## Locating the share of Ge replaced by Sn that yields a desired maximum zone-centre vibration frequency for SiGe (zinc blende)

The aim is a maximum zone-centre vibration frequency of 357.5 cm⁻¹ (tolerance 3.0 cm⁻¹) for SiGe (zinc blende), to be reached by varying the share of Ge replaced by Sn. Calculations use PET-OMAD-S in UPET 0.3.1. Runs can be carried out only at 0, 25, 50, 75 and 100 %, with no intermediate settings.

The first run, at 50 %, gives 372.2 cm⁻¹. This is too high, and one run does not show which direction lowers it. A second run at 100 % gives 346.8 cm⁻¹. The last two results, joined by a straight line, meet the target at roughly 79 %. At 75 %, the nearest setting, the calculation yields 356.8 cm⁻¹. The search is complete after three runs, since this value matches the target within the tolerance.